To pin down the share of Ba replaced by Sr at which BaF2 (fluorite) had a density of 4.746 g/cm³, within 0.030 g/cm³, a series of LDA runs was made in SIESTA. Only a fixed set of settings was available for the simulations: 0, 25, 50, 75 and 100 %.

At 25 %, the starting point, the result was 5.107 g/cm³. Too high, and with only one point the direction was unknown. A second run at 0 % gave 5.251 g/cm³. That step went the wrong way, so the next run was at 50 %, on the other side. It gave 4.945 g/cm³. According to a linear estimate from the last two points, the target lay at about 83 %. The run at 75 %, the nearest setting, gave 4.761 g/cm³. With that, the target of 4.746 g/cm³ was met, and the search stopped.